Picking one of the crystals that contain hafnium by its band gap

This search covers 11 crystals that contain hafnium. The aim is a band gap of 1.22 eV, within 0.10 eV, calculated with PBE in CP2K 2026.2, one crystal after another.

Below, the table gives each candidate with its formation energy from earlier calculations.

| candidate | formation energy (eV/atom) |
|---|---|
| Hf3Ti5Si8 (Pm) | -0.782 |
| ZrHfTiGeO8 (I-4) | -2.902 |
| ZrHf2O6 (Immm) | -3.484 |
| Mg2HfTiO6 (Fm-3m) | -2.600 |
| HfNb5N6 (P-6m2) | -1.231 |
| Hf2GeN4 (I-42d) | -1.064 |
| HfTiGe2O8 (Cmmm) | -2.366 |
| HfVWC3 (P-3m1) | -0.478 |
| HfGe (NiAs type) | -0.498 |
| Hf3TiO8 (Amm2) | -3.389 |
| SrHfMoO6 (F-43m) | -2.718 |

The choice follows a trend from earlier results: in crystals that contain hafnium, the formation energy and band gap mostly move in opposite directions, so a higher formation energy points to a smaller band gap.

The calculation for HfGe, our first pick, gives 0.00 eV.

Since the value is too low, we try HfNb5N6, which has a lower formation energy (-1.231 eV/atom). Result: 0.00 eV.

The result lies below the target. Next is Mg2HfTiO6, whose formation energy is lower (-2.600 eV/atom), and it yields 1.07 eV.

We fit a straight line to the last two results and find a formation energy of about -2.792 eV/atom. Among the rest, SrHfMoO6 (-2.718 eV/atom) is nearest. It gives 1.26 eV.

That matches 1.22 eV, and the search ends with this crystal after four runs.